We look for the share of Bi replaced by In at which the lattice parameter a of AuBi (NiAs type) reaches 4.264 Å, within 0.020 Å, using r2SCAN in VASP 6.6.1. Only the settings 0, 16.7, 50, 83.3 and 100 % are available for runs.

Starting at 83.3 %, the calculation yields 4.360 Å. The value is above the target. With only one point, the direction is unclear, so we try 50 % and get 4.455 Å. Since the value moved away, we try 100 % instead, which yields 4.272 Å. That is close enough to the target of 4.264 Å, and the search stops here.